**A target band gap among crystals that contain zinc**

Here the target is a band gap of 2.951 eV, within 0.100 eV. There are 11 crystals that contain zinc to choose from. We work through them one at a time with PW91 in SIESTA 5.4.2. The calculations used structures already relaxed with a different method, PBEsol.

We start from the mean atomic mass, which is known for all candidates:

```
candidate    structure  mean atomic mass (u)
Zn2CdTeS2         P3m1                 72.48
ScZnInO4           R3m                 41.31
Mg2Zn3Se2S3        R3m                 49.89
K4ZnAsP            R3m                 46.81
MgZnGe2O6           R3                 33.09
Mg3ZnO4           R-3m                 25.29
Na2Zn2SeC         P4mm                 44.62
Mn6ZnGeC2       P4/mmm                 49.17
Mg3ZnO4          Pm-3m                 25.29
ZnFe2O4         spinel                 34.44
ZnCd4O5           R-3m                 59.50
```

Earlier work on crystals that contain zinc helps here. In those crystals, the band gap mostly falls as the mean atomic mass rises. So we pick candidates accordingly.

1. We begin with ScZnInO4. It gives 2.001 eV.
2. That is too low. So we pick a crystal with a lower mean atomic mass: MgZnGe2O6, whose mean atomic mass is 33.09 u. It gives 3.005 eV.

This is the crystal we were looking for.